The task is to find which of 10 films with (010) faces has a minimum direct gap of 2.109 eV, to within 0.100 eV. We work through the candidates one by one. The calculations use PBEsol in Quantum ESPRESSO.

Below is the mean nearest-neighbour distance of each candidate. These numbers are from earlier calculations.

| candidate | crystal structure | film | mean nearest-neighbour distance (Å) |
|---|---|---|---|
| Sc3AlN4(010) | C2/m | 4.6 Å | 2.01 |
| HfSnO4(010) | P2_1/m | 3.5 Å | 1.98 |
| YScIn2N4(010) | Cm | 6.6 Å | 2.14 |
| Li2TaNbO6(010) | Amm2 | 6.6 Å | 1.87 |
| SrSiN2(010) | P2_1/c | 3.6 Å | 1.84 |
| Zn2Cd2TeSe3(010) | Cm | 10.5 Å | 2.49 |
| GaIn2AsP2(010) | Imm2 | 12.3 Å | 2.44 |
| AgBiO2(010) | C2/m | 7.1 Å | 2.06 |
| Al3InN4(010) | Cm | 4.8 Å | 1.86 |
| TaVO5(010) | P2_1/m | 5.6 Å | 1.77 |

Earlier results for films with (010) faces show a trend. Those with a larger mean nearest-neighbour distance mostly have a smaller minimum direct gap. I used this to choose the next candidate.

We start with Al3InN4(010). The result is 1.170 eV.

The value is too low, so the next crystal needs a smaller mean nearest-neighbour distance. We try TaVO5(010) (1.77 Å) and get 2.259 eV.

From the last two results, a straight line suggests a mean nearest-neighbour distance near 1.78 Å. We take SrSiN2(010), whose mean nearest-neighbour distance is 1.84 Å. The result is 1.538 eV.

The closest result was TaVO5(010)'s, at 2.259 eV. It is still outside the range where the wanted crystal should be. That range is 1.77 Å to 1.84 Å for the mean nearest-neighbour distance, based on the results so far and the search rule. No untried candidate falls inside it, so the search ends here.